### Finding the share of Pt replaced by Pd at which Pt4Si3Ge (Pm) reaches a target lattice parameter b

At which share of Pt replaced by Pd does the lattice parameter b of Pt4Si3Ge (Pm) reach 3.6443 Å, within 0.0070 Å? I answer this with PBE calculations in VASP 6.6.1. Runs are available at 0, 25, 50, 75 and 100 % and at no other settings.

Run one, at 25 %: 3.6235 Å.

Too low so far. I probe 75 % to see which way the value moves, and obtain 3.5546 Å.

A straight line through the last two runs reaches the target at about 10 %. The nearest available setting is 0 %, which gives 3.6486 Å.

That is within the tolerance, so the search ends here.

Table of runs, in order of execution:

| share replaced (%) | b (Å) |
|---|---|
| 25 | 3.6235 |
| 75 | 3.5546 |
| 0 | 3.6486 |